The task is to identify which of 11 films that contain silver reaches a surface energy of 0.31 J/m² within 0.05 J/m². Calculations with SevenNet-0 in SevenNet treat one candidate at a time.

The following table reports the mean nearest-neighbour distance of each candidate from earlier calculations.

```
candidate        crystal structure    film  mean nearest-neighbour distance (Å)
AgAu(11-20)                WC type  10.2 Å                               2.8485
CuAgSn(001)                 I4/mmm   6.4 Å                               2.7579
AgAu3Pd2(100)                 C2/m   9.3 Å                               2.8562
Ag2PdO2(010)                  Immm   4.5 Å                               2.1526
CaAgP(10-10)                 P-62m  18.3 Å                               2.7233
Zr5HfAgAu2(100)               Fmm2   9.2 Å                               2.9556
Ag2HgGeSe4(100)              I-42m   5.9 Å                               2.4599
AgPS3(110)                    C2/m  17.0 Å                               2.1412
ZnGaAgSe3(010)                  Cm   4.0 Å                               2.4190
Na3Ag2F5(010)                 Immm   9.7 Å                               2.3600
TiAg(100)                   P4/nmm   7.3 Å                               2.7801
```

For films that contain silver, earlier results indicate that the mean nearest-neighbour distance and the surface energy mostly rise together: a larger mean nearest-neighbour distance tends to accompany a higher surface energy. The choice of candidates follows this.

The calculation for AgPS3(110), taken first, yields 0.02 J/m². The result lies below the target. The search therefore moves to Na3Ag2F5(010), whose mean nearest-neighbour distance is larger at 2.3600 Å, and obtains 0.24 J/m². The last two results, joined by a straight line, point to a mean nearest-neighbour distance of about 2.4296 Å. ZnGaAgSe3(010), with 2.4190 Å, is the closest remaining candidate and gives 0.18 J/m². Against the rule of thumb, the result for ZnGaAgSe3(010) lies further from the target. The mean nearest-neighbour distance alone does not determine the outcome, so the search proceeds. To raise the value, the next candidate is Ag2HgGeSe4(100), with a larger mean nearest-neighbour distance of 2.4599 Å. Its result is 0.27 J/m². This is the crystal that was looked for, and the search ends.